Out of 8 crystals of space group C2/m, we wanted the one whose minimum direct gap is 4.3 eV, give or take 0.1 eV. Each candidate was calculated in turn with DD-RSH-CAM, using the unnamed code. The crystal structures themselves had been relaxed beforehand with a different method, r2SCAN. The mean atomic mass of every candidate was known beforehand. Here it is:

```
candidate   mean atomic mass (u)
Sc2Ge2O7                   31.56
NbGaO4                     37.77
LuNbO4                     55.31
Ba2TaBiO6                  76.06
ZnCd2C3N6                  34.19
Sr2Sb2S3O2                 60.77
NbInO4                     45.29
NbAlO4                     30.65
```

A helpful pattern from earlier work on crystals of space group C2/m is that those with a higher mean atomic mass mostly have a smaller minimum direct gap. We can use that to decide which candidate to try.

The first candidate is NbGaO4, and its minimum direct gap comes out at 6.8 eV.

The result is above the target. I therefore moved to a crystal with a higher mean atomic mass, namely LuNbO4 (55.31 u), which gives 6.9 eV.

Against expectation, the result for LuNbO4 is further from the target. The mean atomic mass is evidently not the whole story, so the search continues. As the result was too high, Ba2TaBiO6 followed, with a higher mean atomic mass of 76.06 u. It gave 4.3 eV.

This crystal is the answer, since its result is within the tolerance of the target.